### Co2Sn3Pb (Fmm2): matching a target lattice parameter c through the pressure

For Co2Sn3Pb (Fmm2), we looked for the pressure at which the lattice parameter c was 8.753 Å, give or take 0.008 Å. We ran PBEsol in GPAW 26.7.0 at one setting after another. We could only run calculations at 0, 2, 4, 6 and 8 GPa, so we limited the search to these settings.

We began with a run at 4 GPa, which gave 8.829 Å. At this point the value was too high. We knew that pressure usually shortens the lattice parameters, so we chose 8 GPa as the next setting, on the side that this pointed to. It gave 8.753 Å. This met the target of 8.753 Å within the tolerance, so we stopped.